# Finding the biaxial strain in the (001) plane at which MoSi2 (I4/mmm) reaches a given basal-plane Drude plasma energy

We searched for the biaxial strain in the (001) plane that brings the basal-plane Drude plasma energy of MoSi2 (I4/mmm) to 2.111 eV within 0.020 eV, using PBEsol in the unnamed code. The possible settings are -2.4, -1.2, 0, +1.2 and +2.4 %, and no others.

The run at 0 % comes first and gives 2.206 eV. This exceeds the target, but a single run cannot show the direction. At -2.4 %, the second run yields 2.514 eV. A straight line through the last two runs reaches the target near +0.7 %. The nearest available setting, +1.2 %, gives 2.098 eV. That matches 2.111 eV within tolerance, so the search stops here, after three runs.

In order of execution, the runs were as follows.

```json
[
  {"strain (%)": 0, "basal-plane Drude plasma energy (eV)": 2.206},
  {"strain (%)": -2.4, "basal-plane Drude plasma energy (eV)": 2.514},
  {"strain (%)": 1.2, "basal-plane Drude plasma energy (eV)": 2.098}
]
```